Here, 11 crystals of space group Pm are candidates for a density of 8.005 g/cm³, with a tolerance of 0.300 g/cm³. Their densities are calculated singly with PBEsol, run in SIESTA 5.4.2, until one fits.

The table below gives the known mean atomic mass of every candidate.

\begin{tabular}{lr}
\hline
candidate & mean atomic mass (u) \\
\hline
AlIn2Sb3 & 103.7 \\
MgZn2CdO4 & 41.4 \\
ZrHf2TiSi4 & 76.1 \\
Hg4TeSe2S & 140.0 \\
ScAl2GaP4 & 36.6 \\
Ni3WSi3Ge & 64.6 \\
AlGaIn2Se4 & 80.3 \\
In2NiCuAgPd3 & 97.4 \\
Ta4W2CN5 & 97.8 \\
ZrGeSn2O8 & 44.1 \\
Si5Sn3 & 62.1 \\
\hline
\end{tabular}

In crystals of space group Pm, as earlier calculations show, a higher mean atomic mass mostly coincides with a higher density. The search takes this tendency as its guide. Beginning with Ta4W2CN5, the density is found to be 14.584 g/cm³. Since the value is too high, the next candidate should have a lower mean atomic mass. ScAl2GaP4, with 36.6 u, gives 2.790 g/cm³. A linear estimate from the last two results gives a mean atomic mass of about 63.7 u. Ni3WSi3Ge is nearest among those left. Its mean atomic mass is 64.6 u, and it gives 8.282 g/cm³. This crystal fulfils the requirement, and no further candidates need to be examined.